**Which of the crystals of four elements has the wanted Young's modulus**

We want a crystal with a Young's modulus of 146 GPa, to within 8 GPa, from a list of 15 crystals of four elements. The calculations, with MACE-MPA-0 in MACE, go one candidate at a time. Here is the volume per atom for each candidate, as found in earlier calculations.

```
candidate            volume per atom (Å³)
YSc2In2N5 (R3m)                    12.718
Ge2CSO (Cc)                        17.766
MgZnCd2O4 (P1)                     14.454
Ta3Ni3SiGe2 (P-6)                  14.029
NbIr2MoSi2 (Pmn2_1)                14.488
Ti6AlGaC2 (P4/mmm)                 14.217
Ti4In2NO (P-3m1)                   14.534
TiCdSO2 (P4/mmm)                   14.856
NaLaPb2O6 (P4/mmm)                 15.327
NbVSiC (P4/mmm)                    12.611
ScGaCu2O4 (C2/m)                   12.302
BaCa2PbS (P4/mmm)                  36.026
Mg2Zn3CdSe6 (P3m1)                 25.930
GaIn3Sb3P (Cm)                     32.025
YScTi2O6 (P2_1/c)                  12.034
```

The choice of candidates is guided by what earlier results show for crystals of four elements: a larger volume per atom usually comes with a lower Young's modulus.

We start with Ti4In2NO. Its Young's modulus is 178 GPa.

This is too high, so the next candidate should have a larger volume per atom: NaLaPb2O6, with 15.327 Å³. It gives 132 GPa.

Since the value falls short, the search moves to TiCdSO2, whose volume per atom of 14.856 Å³ is smaller. It gives 146 GPa.

The value now falls within the accepted range around the target, so this is the crystal the search was after.